BaPt2S3 (P4_12_12): biaxial strain in the (001) plane required for a given strain normal to the plane

The aim was to find the biaxial strain in the (001) plane at which the strain normal to the plane of BaPt2S3 (P4_12_12) reached -1.4 %, within 0.1 %. This was determined by calculations with PBE in Quantum ESPRESSO. The available settings were limited to -1.6, -0.8, +0.8 and +1.6 %, and no runs were made at other values.

The run at -1.6 % came first and gave 1.3 %.

+0.8 % was tried next and gave -0.7 %. It had been chosen because the value was too high and because a crystal that is stretched in a plane usually gets thinner across it.

The straight line through the two most recent results crossed the target near +1.64 %. At +1.6 %, the nearest available setting, the result was -1.3 %.

The target of -1.4 % was thereby met within the tolerance, and the search ended after three runs.